For FeCoB (Ima2), the aim is a density of 7.59 g/cm³, within 0.02 g/cm³, by adjusting the biaxial strain in the (001) plane. Each run is calculated with MACE-MPA-0 in MACE 0.3.16. Calculations are available only at -1.5, 0, +1.5 and +3 %.

The search starts at 0 %, which gives 7.91 g/cm³.

It is known that stretching a crystal usually lowers its density. As the current value is too high, the next run uses +3 % and gives 7.59 g/cm³.

The search thus ends after two runs, the target of 7.59 g/cm³ being met within the tolerance.